The question addressed here is at which biaxial strain in the (111) plane the density of SrSnO3 (cubic perovskite) reaches 6.154 g/cm³, within 0.010 g/cm³, and it is answered by CHGNet 0.3.0 calculations in the chgnet package. Calculations are available only at -1.5, 0, +1.5 and +3 %, so the answer can be given only in terms of these settings.

At +1.5 %, the initial run produces 5.971 g/cm³. It is established that stretching a crystal usually lowers its density. As the value found up to this point is too low, the search continued at 0 %, where the calculation gave 6.063 g/cm³. A linear estimate from the two latest runs gives about −1.5 % for the target, and the nearest available setting, −1.5 %, produces 6.151 g/cm³. With this value inside the tolerance, the search is complete, having taken three runs in total.